A target change in volume per atom among point defects in crystals that contain mercury

To find a crystal with a change in volume per atom of 1.2 %, within 0.1 %, among 10 point defects in crystals that contain mercury, we calculate the change in volume per atom of the candidates one by one, with PBE in CP2K. Earlier calculations give the distance to the site's neighbours of each candidate, as listed below.

| candidate | crystal structure | defect | mean distance to neighbours (Å) |
|---|---|---|---|
| LiHgP | R3m | Cu-doped, +3% biaxial strain in the (111) plane, cell of 24 atoms | 2.51 |
| CdHgTeS | Pmm2 | I-doped, cell of 32 atoms | 3.18 |
| HgCdSe2 | Pmn2_1 | 6.25% Bi | 2.86 |
| Ga2HgS4 | I-4 | 10% Si, +1% biaxial strain in the (001) plane | 2.16 |
| KHgSb | P-6m2 | In-doped, cell of 24 atoms | 2.85 |
| CdHgS2 | Cm | 25% Mn, +0.8% biaxial strain in the (10-10) plane | 2.45 |
| HgCdTe2 | P-4m2 | 25% In | 2.93 |
| HgZnTe2 | R3m | Sb-doped, cell of 28 atoms | 3.04 |
| Hg5Te3Se2 | Imm2 | 20% Al | 2.60 |
| Zn3Hg3TeSe5 | P3m1 | 6.67% Bi | 2.85 |

Among point defects in crystals that contain mercury, a larger distance to the site's neighbours has mostly gone with a larger change in volume per atom in earlier results. We use this to decide which candidate to try. We start with HgCdTe2 with 25% In, which gives 2.1 %. Since the value is too high, we pick a candidate with a smaller distance to the site's neighbours. That is In-doped KHgSb, at 2.85 Å, which yields 1.2 %. With this crystal the target of 1.2 % is met, and the search ends after two runs.